Identification of a crystal with a target maximum zone-centre phonon frequency without LO shift among crystals of four elements

Which of the 17 crystals of four elements has a maximum zone-centre phonon frequency without LO shift of 418.97 cm⁻¹? A result within 30.00 cm⁻¹ is accepted, and the maximum zone-centre phonon frequency without LO shift is obtained for each candidate separately from PET-MAD-S 1.6 calculations in UPET.

The following table gives the known mean atomic mass of every candidate.

| candidate | structure | mean atomic mass (u) |
|---|---|---|
| AlHgW2O8 | C2/c | 60.27 |
| GaIn5SbAs5 | P3m1 | 95.02 |
| Zn5CdTe5S | P3m1 | 92.45 |
| MgZn5Sn2Te8 | P3m1 | 100.59 |
| CsCdIF2 | Pmmm | 82.04 |
| Na2TlWF6 | Fm-3m | 54.82 |
| ScZn2CuS4 | I-42m | 45.94 |
| Mg2Hg3Te4Se | Imm2 | 123.98 |
| Cs2CuBiI6 | P4/mmm | 129.97 |
| AlGa3As4N8 | P-4 | 40.49 |
| CsPbIBr2 | Amm2 | 125.36 |
| Sn4PbTe3S2 | I4mm | 112.90 |
| HfTa2NbN4 | Cmmm | 86.17 |
| InBAsP | Pmm2 | 57.88 |
| TiAlIrRu | P4mm | 92.03 |
| NaSr2AsI2 | P-6m2 | 87.83 |
| Pd2Te2SeS | Pm | 96.51 |

Among crystals of four elements, a higher mean atomic mass has mostly been found to go with a lower maximum zone-centre phonon frequency without LO shift. The choice of candidates is guided accordingly.

Sn4PbTe3S2 is calculated first. The result is 233.77 cm⁻¹. This is too low, so a crystal with a lower mean atomic mass is taken next: TiAlIrRu, whose mean atomic mass is 92.03 u. It gives 421.90 cm⁻¹. For TiAlIrRu, a value of 421.90 cm⁻¹ is found, which meets the target. The search is therefore complete after two runs.